At what thickness of a film with (10-10) faces does the maximum atomic spin moment of CrFeTe2 (P-3m1) reach 3.547 μB, to within 0.010 μB? We answer this with calculations using PBE in SIESTA. The crystal structures had been relaxed beforehand with PBEsol. It should be borne in mind that the computations are limited to 3.5, 6.9, 10.4 and 13.9 Å.

The first run, at 10.4 Å, gives 3.284 μB.

The result falls short of the target, and one run gives no sense of direction, so the next trial is at 13.9 Å. It returns 3.274 μB.

The direction was wrong, so 6.9 Å, on the opposite side, comes next, giving 3.285 μB.

We moved in the right direction but fell short, and the next run is therefore at 3.5 Å. It yields 3.547 μB.

The value is now close enough to 3.547 μB, and no further runs are needed.